Which of 11 crystals that contain zirconium has a density of states near the Fermi level of 0.422 states/eV per atom, within 0.040 states/eV per atom? The density of states near the Fermi level is calculated for one candidate at a time, with PBEsol in Quantum ESPRESSO. The geometries come from an earlier relaxation with LDA. Each candidate's mean atomic mass is known beforehand, as listed below.

| candidate | structure | mean atomic mass (u) |
|---|---|---|
| Zr2Zn | I4/mmm | 83 |
| ZrMoN2 | P-3m1 | 54 |
| Sr2ZrNbO6 | P4/mmm | 46 |
| ZrTa3AlC5 | R3m | 72 |
| Zr2Ag | I4/mmm | 97 |
| Zr3MoN2 | Imm2 | 66 |
| Zr2Cu | I4/mmm | 82 |
| Zr2Ru3N5 | R-3m | 56 |
| Ba6ZrSnO2 | P4/mmm | 107 |
| Zr2Au | I4/mmm | 126 |
| Zr2Hf2C3N | R3m | 74 |

The search was guided by earlier results for crystals that contain zirconium. In these, the density of states near the Fermi level is mostly higher where the mean atomic mass is higher. Zr2Ag is calculated first. Its density of states near the Fermi level comes out as 0.643 states/eV per atom. The result is too high. The next crystal, Zr2Cu, has a lower mean atomic mass of 82 u. It yields 0.568 states/eV per atom. A straight line through the last two results puts the target at a mean atomic mass of about 53 u. Of the remaining candidates, ZrMoN2 comes nearest, with 54 u. It gives 0.300 states/eV per atom. A straight line through the two latest results points to a mean atomic mass near 67 u. Zr3MoN2 has a mean atomic mass of 66 u, the closest among those left. The result is 0.546 states/eV per atom. The last two results define a straight line. It reaches the target near a mean atomic mass of 60 u. Zr2Ru3N5, with 56 u, is closest. It yields 0.381 states/eV per atom. Of the values computed in five runs, the one for Zr2Ru3N5 (0.381 states/eV per atom) came closest. By those results and the search rule, the wanted crystal should have a mean atomic mass between 56 u and 66 u. No untried candidate falls there, so the search ends without a result.